At which biaxial strain in the (001) plane does AlCo (CsCl type) attain a density of 6.400 g/cm³, to within 0.007 g/cm³? This was determined from r2SCAN calculations performed with the unnamed plane-wave code. Calculations are available only at the following settings: -1.5, -1, -0.5 and 0 %.

The first run, at 0 %, gives 6.342 g/cm³. It is known that stretching a crystal usually lowers its density. As the value so far was too low, the search moved to -1 %, where the result was 6.418 g/cm³. Because the target lies between the values at -1 % and 0 %, an intermediate setting, -0.5 %, was tried. It gives 6.381 g/cm³. Although the target of 6.400 g/cm³ is bracketed by the results at the adjacent settings -1 % and -0.5 %, neither result lies within the tolerance. Of the two, -1 % comes closest, giving 6.418 g/cm³. Interpolating linearly between them places the target near -0.76 %.